### Target density search across crystals that contain titanium

Which of 14 crystals that contain titanium reaches a density of 5.7 g/cm³, within 0.2 g/cm³? We compute candidates one by one using LDA in the unnamed code. The table below gives the mean atomic mass, known in advance, for each candidate.

```
candidate    structure  mean atomic mass (u)
TiBe2      cubic Laves                 21.96
TiTe2        CdI2 type                101.02
Ti3Al         P6_3/mmc                 42.65
LaTi         CsCl type                 93.39
TiNi            P4/mmm                 53.28
TiSi       zinc blende                 37.98
Ti3Zn       Cu3Au type                 52.25
TiAs            P4/mmm                 61.39
TiAgHg2         P4/mmm                139.23
TiSi              Cmmm                 37.98
TiH2            I4/mmm                 16.63
Ti3Al5          P4/mmm                 34.81
TiO2           anatase                 26.62
TiCo3       Cu3Au type                 56.17
```

Among crystals that contain titanium, a higher mean atomic mass mostly goes with a higher density, according to earlier results. The search uses this to pick candidates.

We start with TiTe2 and get 6.8 g/cm³. We need a lower value and turn to LaTi, with a lower mean atomic mass of 93.39 u. It returns 6.4 g/cm³. Since the value is too high, we try TiAs, which has a lower mean atomic mass (61.39 u). Result: 5.6 g/cm³. That settles it. This crystal is the one sought, found after three runs.